**Worked problem: a target maximum zone-centre phonon frequency without LO shift among crystals that contain arsenic**

Sought is a crystal among 12 crystals that contain arsenic whose maximum zone-centre phonon frequency without LO shift lies within 10.00 cm⁻¹ of 382.33 cm⁻¹. Calculations use SevenNet-l3i5 in SevenNet, one candidate after another. The volume per atom of each candidate is known from earlier calculations:

| candidate | volume per atom (Å³) |
|---|---|
| CuAsO (Pnma) | 14.9 |
| Li2Hg2Sn2Sb3As (Fmm2) | 29.4 |
| CaYAsS (P4/mmm) | 24.1 |
| GaCo2As (P2_1) | 12.6 |
| ScAs (rock salt) | 20.7 |
| Na3AsS4 (P-42_1c) | 23.1 |
| Al2Ga3As2P3 (Imm2) | 21.8 |
| Li2In2Sn2Sb3As (Fmm2) | 30.8 |
| B4SbAs5 (R3m) | 16.1 |
| CaPd2AsP (P4mm) | 18.4 |
| LiAg2As (Heusler) | 17.3 |
| Mg4AsCl5 (P-62m) | 25.6 |

Among crystals that contain arsenic, a larger volume per atom has mostly gone with a lower maximum zone-centre phonon frequency without LO shift in earlier results, so the search uses this as a guide.

Starting with Li2Hg2Sn2Sb3As, the result is 222.02 cm⁻¹. Below the target: a smaller volume per atom is needed, and Na3AsS4, at 23.1 Å³, gives 383.43 cm⁻¹. Here the crystal meets the target of 382.33 cm⁻¹, and no further candidates need checking.